Finding the share of Zn replaced by Li that gives ZnCu (CsCl type) the wanted lattice parameter a

Using VASP with PBEsol, I searched for the share of Zn replaced by Li at which the lattice parameter a of ZnCu (CsCl type) comes to 2.9137 Å, within 0.0006 Å. Calculations were possible at 0, 6.25, 12.5 and 25 %, and at no other settings.

At 6.25 % the result is 2.9117 Å. Below target. To see which way to go, the next run is at 0 %, with 2.9133 Å. That is within the tolerance, so the search stops here.